Searching crystals that contain oxygen for a given band gap

The task in this entry is to find, among 13 crystals that contain oxygen, one whose band gap is 0.8 eV within 0.2 eV. Each candidate is calculated separately with PBEsol+DMFT in w2dynamics 1.1.5 on the bands of Quantum ESPRESSO 7.5. Before these calculations I relaxed the crystal structures with a different method, HSE06. The DMFT results are for the paramagnetic state at 600 K.

The table below gives the known mean atomic mass of all candidates.

<table>
<tr><th>candidate</th><th>mean atomic mass (u)</th></tr>
<tr><td>SrMnSO6 (P312)</td><td>30</td></tr>
<tr><td>Ca2LuRuO6 (C2/m)</td><td>45</td></tr>
<tr><td>Ba2RuBO6 (Fm-3m)</td><td>48</td></tr>
<tr><td>MgTiO3 (R-3)</td><td>24</td></tr>
<tr><td>MgMnW2O8 (P-1)</td><td>48</td></tr>
<tr><td>LiVO3 (R-3)</td><td>21</td></tr>
<tr><td>Mg2NiO3 (Immm)</td><td>26</td></tr>
<tr><td>ZrCoO3 (R-3)</td><td>40</td></tr>
<tr><td>Ba2ScRuO6 (Fm-3m)</td><td>52</td></tr>
<tr><td>La2MnCdO6 (R-3)</td><td>54</td></tr>
<tr><td>CoAs2O6 (P-31m)</td><td>34</td></tr>
<tr><td>Ba2TlRuO6 (Fm-3m)</td><td>68</td></tr>
<tr><td>Sr2ScRuO6 (Fm-3m)</td><td>42</td></tr>
</table>

The choice is guided by a trend seen earlier for crystals that contain oxygen. Where the mean atomic mass is higher, the band gap is mostly smaller. For LiVO3, the first candidate, the result is 3.3 eV. The value exceeds the target. Next comes Ca2LuRuO6, with a higher mean atomic mass of 45 u, and it gives 0.9 eV. This crystal fits 0.8 eV, and it ends the search after two runs.